### Finding the biaxial strain in the (001) plane that gives Ga2CuAgSe4 (I-4) a chosen density

Using PBEsol in GPAW, we vary the biaxial strain in the (001) plane for Ga2CuAgSe4 (I-4) until its density comes to 5.721 g/cm³, within 0.007 g/cm³. We can run the calculations at -2, -1, 0, +1 and +2 %, and at no other settings.

The first run, at -1 %, gives 5.679 g/cm³. The value so far is too low. Since stretching a crystal usually lowers its density, the next run uses -2 %, which gives 5.721 g/cm³. That is within the tolerance, which ends the search after two runs.